This entry looks for the share of Ti replaced by Hf at which Ti3Au (Pm-3n) has a distance to the site's neighbours of 2.9524 Å, within 0.0080 Å. The runs use PBEsol in Quantum ESPRESSO. Only 0, 4.17, 8.33 and 16.67 % can be used as settings.

The first run, at 0 %, gives 2.9284 Å. An extreme setting was tried first. The value it gave was too low. Only one direction is left open. With 4.17 %, the value is 2.9679 Å. Between 0 % and 4.17 % there is no further setting. The target of 2.9524 Å lies between their two results. Each misses it by more than the tolerance. The closer is 4.17 %, giving 2.9679 Å. A linear estimate places the target near 2.5 %.